The question addressed here is which biaxial strain in the (0001) plane yields a minimum direct gap of 3.256 eV for Ca3BBr3N2 (R32), within 0.005 eV. It is answered by PBEsol calculations in VASP. The set of settings for which runs are possible is limited to 0, +1, +2 and +3 %.

At 0 %, a value of 3.324 eV is obtained. A value that was too high was obtained at the extreme setting used first, so that only one side of the range was left to be searched. The calculation with +2 % gave 3.256 eV. Since the deviation from 3.256 eV is within the tolerance, this setting was accepted and the search was terminated after two runs.